We search 13 crystals that contain titanium for one with a maximum zone-centre phonon frequency without LO shift of 296 cm⁻¹ to within 20 cm⁻¹. Candidates are calculated one after another using MACE-MPA-0 in MACE. The following table gives the mean atomic mass, which is known for all candidates.

\begin{tabular}{lrr}
\hline
candidate & structure & mean atomic mass (u) \\
\hline
TiTaCN & P4/mmm & 63.7 \\
HfTiN & Cmmm & 80.1 \\
HfTiRuN3 & P3m1 & 61.6 \\
TiNbNi4 & F-43m & 62.6 \\
Ti4Ni3IrSi4 & Pm & 56.0 \\
Sc2TiSbO6 & R3 & 35.6 \\
MgTiO3 & R-3 & 24.0 \\
HfTi2Ge3O9 & P4/mmm & 42.4 \\
TiAlCoIr & Pmmm & 81.5 \\
CaMgTi2O6 & I-42m & 25.6 \\
HfTiTa2O8 & Immm & 59.7 \\
Ti2SiGe & Pmmm & 49.1 \\
LaTiSi & I4\_1md & 71.6 \\
\hline
\end{tabular}

For crystals that contain titanium, earlier results indicate that the maximum zone-centre phonon frequency without LO shift is mostly lower when the mean atomic mass is higher. The search makes use of this. The search begins with TiNbNi4. Its maximum zone-centre phonon frequency without LO shift is 386 cm⁻¹. The result lies above the target. Moving to a higher mean atomic mass, we calculate LaTiSi (mean atomic mass 71.6 u) and find 298 cm⁻¹. The search thus ends with this crystal, which meets the target within the tolerance.